At which biaxial strain in the (001) plane does Pb6Te3SeS2 (Pmmm) have a strain normal to the plane of −1.0 %, within 0.1 %? This is determined with PBEsol calculations in CP2K. The answer must come from runs at -1.5, -0.75, +0.75 and +1.5 %, since these are the only settings that can be computed.

The search begins at +0.75 %, with a result of −0.5 %. A crystal that is stretched in a plane usually gets thinner across it. As the value is too high, +1.5 % is the next setting to try. It gives −1.0 %. This is close enough to −1.0 %. The search is complete.